## Finding the pressure that gives ZrHf2TiO8 (Pmm2) a chosen density

Here we search for one setting. What pressure brings the density of ZrHf2TiO8 (Pmm2) to 8.090 g/cm³? We accept any result within 0.010 g/cm³. The runs use VASP with r2SCAN. Runs are possible at 0, 1.5, 3 and 4.5 GPa, and at no other setting.

Our starting point is 0 GPa. There the value is 7.983 g/cm³.

Physics tells us that pressure raises the density. The value is too low, so we step to 3 GPa. The result is 8.116 g/cm³.

The runs at 0 GPa and 3 GPa sit on either side of the target. A setting between them is next: 1.5 GPa. It gives 8.051 g/cm³.

No setting reaches the target. The target of 8.090 g/cm³ lies between the results for 1.5 GPa and 3 GPa, which are neighbours, but neither is within the tolerance. The closest is 3 GPa, with 8.116 g/cm³. A straight line between the two results reaches the target at about 2.4 GPa.